**Finding the pressure that gives GaAs (zinc blende) a wanted lattice parameter a**

Using PBE in VASP, the lattice parameter a of GaAs (zinc blende) is calculated at several values of the pressure until it comes to 5.690 Å, within 0.004 Å. Only the following settings can be run: 0, 1, 2 and 3 GPa.

A first calculation at 0 GPa gives 5.749 Å.

Current value: too high. Because pressure usually shortens the lattice parameters, the search moves toward 1 GPa. Result: 5.718 Å.

Drawing a straight line through the last two points puts the target near 1.9 GPa. We run at 2 GPa, the closest setting, and get 5.691 Å.

This is within the tolerance, so the search stops here.